Of 10 crystals that contain oxygen, one with a mean nearest-neighbour distance of 2.133 Å, within 0.007 Å, is sought. Each candidate is calculated in turn with vdW-DF2 in SIESTA.

Already available for all candidates is the mean atomic mass:

| candidate | structure | mean atomic mass (u) |
|---|---|---|
| ZnSnO2 | P4mm | 54 |
| VWO4 | Cmmm | 50 |
| Si2GeSnO8 | C2 | 31 |
| Zr2HfGeO8 | Cm | 47 |
| TiIrO4 | I-4m2 | 51 |
| Ba3Hf2SnO9 | P4/mmm | 69 |
| ZnO | P4/nmm | 41 |
| NaNbO3 | R3c | 33 |
| LiNbO3 | R3c | 30 |
| NaH2IO2 | Cmcm | 31 |

In earlier results for crystals that contain oxygen, the mean nearest-neighbour distance is mostly larger where the mean atomic mass is higher. This is used to select among the candidates.

1. Starting with NaNbO3, the mean nearest-neighbour distance comes out as 2.023 Å.
2. Below the target, so the choice moves to a higher mean atomic mass. ZnO (41 u) gives 2.060 Å.
3. The linear estimate for the mean atomic mass is about 57 u, and of the remaining candidates ZnSnO2 comes nearest, with 54 u. It gives 2.135 Å.

This meets the target of 2.133 Å, so the search ends with this crystal.